**CaS (rock salt): adjusting pressure to reach a chosen lattice parameter a**

At which pressure does CaS (rock salt) have a lattice parameter a of 5.55 Å, within 0.01 Å? We answer this question with r2SCAN calculations in VASP 6.6.1. We can only run the calculations at 0, 1.5, 3 and 6 GPa.

We begin with a run at 0 GPa, which gives 5.70 Å. So far the result is too high. We know that pressure usually shortens the lattice parameters. This points to 1.5 GPa, which yields 5.66 Å. We fit a straight line to the last two runs and find the target at roughly 5.6 GPa. Running at 6 GPa, the nearest available setting, gives 5.55 Å. The search stops here, with three runs in total, because this value matches 5.55 Å closely enough.

Here are all the runs described above, listed from first to last:

| pressure (GPa) | a (Å) |
|---|---|
| 0 | 5.70 |
| 1.5 | 5.66 |
| 6 | 5.55 |